This section seeks, among 9 crystals that contain titanium, a crystal whose maximum atomic spin moment equals 2.9 μB to within 0.1 μB, with each candidate calculated in turn using PBEsol as implemented in SIESTA 5.4.2. The calculations start from crystal structures that had already been relaxed with LDA.

Earlier calculations have already provided the density of states near the Fermi level for every candidate, and these values are collected below.

```
candidate    structure  DOS within 0.2 eV of the Fermi level (states/eV per atom)
TiIn2CoO6        P-6m2                                                       0.34
TiVO4             Cmmm                                                       0.44
TiFeNi4Pt2        Pmmm                                                       0.57
TiIn2FeO6        P-6m2                                                       0.29
TiNbO4           P-4m2                                                       0.70
TiCrIn2O6        P-6m2                                                       0.24
HfTiNbO6          P3m1                                                       0.42
TiMnIn2O6        P-6m2                                                       0.33
Ti2Sn2Pb3C3        R3m                                                       0.61
```

The choice of candidates is guided by earlier results for crystals that contain titanium, in which the maximum atomic spin moment is mostly smaller where the density of states near the Fermi level is higher. The first crystal calculated is Ti2Sn2Pb3C3, which gives 1.9 μB. The result lies below the target, so the next candidate should have a lower density of states near the Fermi level. This is TiVO4, whose density of states near the Fermi level is 0.44 states/eV per atom, and it yields 0.9 μB. This result for TiVO4 departs from the expected trend and moves away from the target, a sign that other factors besides the density of states near the Fermi level play a part. The search is therefore continued. Because the value is below the target, TiCrIn2O6 is tried next, since its density of states near the Fermi level of 0.24 states/eV per atom is lower. It returns 2.9 μB. This crystal thus meets the target of 2.9 μB, which concludes the search.